Runs with r2SCAN in the unnamed code were carried out on Al3Cu2 (P-3m1) to find the biaxial strain in the (0001) plane that gives a volume per atom of 14.283 Å³, within 0.050 Å³. The choice of setting is confined to -2, -1, 0, +1 and +2 %, as runs cannot be performed anywhere else.

A first run was made at −2 %, giving 14.080 Å³. The value obtained so far is too low. Since stretching a crystal usually gives it more volume, the next run is made with −1 %, which gives 14.310 Å³. As the target is reached within the tolerance, the search is stopped. Two runs were made in all. From interpolation between the runs, exactly 14.283 Å³ is estimated to occur at about −1.12 %.